The task is set for LiNbO2 (P6_3/mmc). At which share of O replaced by S does its band gap come to 1.66 eV, within 0.04 eV? Calculations with SOGGA in VASP are used to answer this. For the structures, an earlier relaxation with r2SCAN was used. No settings other than 0, 12.5, 87.5 and 100 % can be used for the runs.

The starting point is 100 %. There, 0.75 eV is found. Too low a value was returned by the first run. That run had been made at an extreme setting. For this reason the remaining candidates all lie on one side, and 12.5 % is taken next. The result is 1.32 eV. The step went the right way. It fell short, so 0 % is taken next. It gives 1.64 eV. The result is close enough to 1.66 eV, and the search is complete.